Finding the strain along [11-20] under uniaxial stress that gives Cd6Te2SeS3 (P3m1) a target density

The question addressed here is what strain along [11-20] under uniaxial stress gives Cd6Te2SeS3 (P3m1) a density of 5.422 g/cm³, to within 0.004 g/cm³. Each step is a calculation with Stillinger-Weber, carried out in LAMMPS. The available settings are limited to -1.5, -0.75, 0, +0.75 and +1.5 %.

Starting at 0 %, the value obtained is 5.441 g/cm³. The current value is too high, and stretching a crystal usually lowers its density. The search therefore continued with +0.75 %, which produced 5.421 g/cm³. That lies close enough to 5.422 g/cm³, and the search stops after two runs.